Candidates: 10 crystals that contain gallium. The formation energy of each is calculated in turn with PBE in VASP 6.6.1 until one reaches -0.3316 eV/atom within 0.0700 eV/atom. Candidate mean nearest-neighbour distances from earlier calculations are tabulated below.

| candidate | mean nearest-neighbour distance (Å) |
|---|---|
| ZnGaAuAs2 (P2/m) | 2.68 |
| Ga4BiSb3 (P-4m2) | 2.71 |
| Zn2Al3GaO8 (R-3m) | 1.95 |
| ScGaCu2O4 (P-31m) | 1.91 |
| Mg6GaSn (P4/mmm) | 3.08 |
| Al2Ga2InAs5 (Cm) | 2.50 |
| Al2Ga2InAsP4 (Cm) | 2.41 |
| AlGaInN3 (Pmm2) | 1.96 |
| AlGaPN (P222_1) | 2.08 |
| GaIn2Sb3 (I-4m2) | 2.79 |

Within crystals that contain gallium, earlier results link a larger mean nearest-neighbour distance to a higher formation energy in most cases. The selection relies on this.

First run: AlGaInN3, giving -0.5526 eV/atom.

The result is below the target, so the next candidate has a larger mean nearest-neighbour distance: AlGaPN, at 2.08 Å. It gives -0.4754 eV/atom.

Joining the last two results by a straight line gives a mean nearest-neighbour distance of roughly 2.30 Å for the target. The closest candidate left is Al2Ga2InAsP4, with 2.41 Å. It gives -0.4361 eV/atom.

To raise the value, a crystal with a larger mean nearest-neighbour distance is taken: Al2Ga2InAs5, at 2.50 Å. Its result is -0.3719 eV/atom.

The target of -0.3316 eV/atom is met by this crystal, and the search stops here.